Using AM05 in SIESTA, we calculate the maximum atomic spin moment of 12 films that contain manganese one at a time until we find one that reaches 4.183 μB within 0.060 μB. The geometries entering these calculations come from a prior relaxation with PBEsol. The following table summarises the density of states near the Fermi level for all candidates, as obtained in earlier calculations.

```
candidate           crystal structure                    film  DOS within 0.2 eV of the Fermi level (states/eV per atom)
NbMnO4(100)                     I-4m2                   5.8 Å                                                       0.14
MnCo(001)                           –  8 Å, Mn at the surface                                                       1.97
Mn2AsP(010)                    Pmc2_1                  11.8 Å                                                       0.63
MnFeTe2(10-10)                  P-3m1                   7.0 Å                                                       0.93
MnSi(001)                       P2_13                   4.5 Å                                                       0.65
MnAs(001)                        Pnma                   8.9 Å                                                       0.77
MnInNi2(110)                  Heusler                   6.3 Å                                                       0.67
Nb2MnCrP2(100)                 Pmn2_1                   7.0 Å                                                       0.91
MnCo2Ni2CuPt2(110)                  –  8 Å, Cu at the surface                                                       1.15
MnFeCo2Ni2Pt2(110)                  –  8 Å, Fe at the surface                                                       1.06
MnCo2Ni2Pt2W(110)                   –   8 Å, W at the surface                                                       1.23
MnNiTe2(11-20)                   R-3m                   5.7 Å                                                       0.54
```

Among films that contain manganese, a higher density of states near the Fermi level has mostly gone together with a smaller maximum atomic spin moment in earlier results. We use this trend to decide which candidate to try next.

We start with MnFeTe2(10-10), whose maximum atomic spin moment comes out as 3.496 μB.

To raise the result, a candidate with a lower density of states near the Fermi level is selected: MnNiTe2(11-20) (0.54 states/eV per atom), giving 4.170 μB.

Since this is within the tolerance of the target, this crystal is the one we were looking for.